The aim here is to find the biaxial strain in the (11-20) plane that gives Zn2CdS3 (P3m1) a density of 4.373 g/cm³, within 0.008 g/cm³. All runs use PET-OMAD-S, in UPET 0.3.1. Values can be obtained at 0, +0.8, +1.6 and +2.4 %, but not in between.

At 0 %, the first run gives 4.479 g/cm³. The next run uses +1.6 % and gives 4.396 g/cm³. This choice follows from the last result, which was too high, and from the fact that stretching a crystal usually lowers its density. By a linear estimate from the last two runs, the target lies at about +2.04 %. The next run is at +2.4 %, the closest setting. It gives 4.354 g/cm³. The settings +1.6 % and +2.4 % are neighbours. The target of 4.373 g/cm³ lies between their results. Neither result is within the tolerance. The closest is +2.4 %, with 4.354 g/cm³. A straight line between the two results reaches the target at about +2.04 %.